This section looks for the biaxial strain in the (10-10) plane at which the mean nearest-neighbour distance of In2CuAuSn4 (P-3m1) is 2.7895 Å, within 0.0010 Å. All runs use r2SCAN in VASP. The accessible settings are limited to -2.4, -1.6, -0.8 and 0 %, and no intermediate values can be run.

At -2.4 %, the first run gives 2.7752 Å. It is known that stretching a crystal usually moves its atoms apart. With the current value too low, the search moves to -1.6 %, and the run returns 2.7829 Å. Drawing a straight line through the last two results points to about -0.91 %. At -0.8 %, the nearest setting available, the result is 2.7897 Å. This is within the tolerance of the target, and the search ends.